Our question concerns TiMoTeSe3 (P2_1/m): which strain along [100] under uniaxial stress yields a uniaxial stress of -0.6 GPa within 0.1 GPa? We proceed by running rev-vdW-DF2 calculations in Quantum ESPRESSO. Since calculations could be done at -1, -0.5, +0.5 and +1 % only, the question must be answered among these values.

We begin at +0.5 % and obtain 0.6 GPa.

At present the result is too high. We know that more stretching needs more tensile stress, and this points towards -0.5 %. That setting gives -0.6 GPa. This lies within the tolerance, so -0.6 GPa counts as reached after two runs in total.